Worked example: the biaxial strain in the (001) plane at which SrTiO3 (cubic perovskite) reaches a given band gap

For SrTiO3 (cubic perovskite) we seek the biaxial strain in the (001) plane that brings its band gap to 1.742 eV, allowing a tolerance of 0.010 eV. The calculations are run with PBE in FLEUR. It should be borne in mind that the atomic positions and cell shapes come from a prior relaxation with PBEsol. Only the settings 0, +1.5, +3 and +4.5 % can be computed. Intermediate values are not available.

At 0 % the calculation gives 1.891 eV. The opening run, at an extreme setting, gave too high a value. That leaves settings on a single side. Next is +1.5 %, with a result of 1.812 eV. The straight line through the last pair of points crosses the target at about +2.8 %, so the next run is at +3 %, the nearest setting. It yields 1.745 eV. We are within the tolerance, so the search is complete.